# Setting the minimum direct gap of K6Si2O7 (P2_1/c) by biaxial strain in the (100) plane

The aim is to find the biaxial strain in the (100) plane at which K6Si2O7 (P2_1/c) has a minimum direct gap of 4.19 eV within 0.01 eV, using r2SCAN calculations in GPAW. Runs are available only at 0, +1.5, +3 and +4.5 %.

The first run, at +3 %, gives 4.09 eV. Below target. A second point at +4.5 % is needed to see the direction and gives 3.99 eV. The last two results, joined by a straight line, point to about +1.5 %. We run the nearest available setting, +1.5 %, and obtain 4.18 eV. The result matches the target of 4.19 eV within the tolerance, so the search stops after three runs.